Thickness of a film with (100) faces required for a target electron affinity in MgSiO3 (C2/m)

We want to find the thickness of a film with (100) faces that brings the electron affinity of MgSiO3 (C2/m) to 3.446 eV, within 0.009 eV. The electron affinity is calculated with PBEsol, using VASP. The available settings are limited to 5.2, 10.3, 15.5 and 20.7 Å, and no runs are possible between or beyond them.

The first run, at 10.3 Å, gives 3.343 eV. Since the result is too low and the direction is not known from a single run, we try 20.7 Å. This gives 3.266 eV. The last step went the wrong way, so the next run is at 5.2 Å, on the other side. It gives 3.452 eV. With this result inside the tolerance, the search for 3.446 eV is complete after three runs.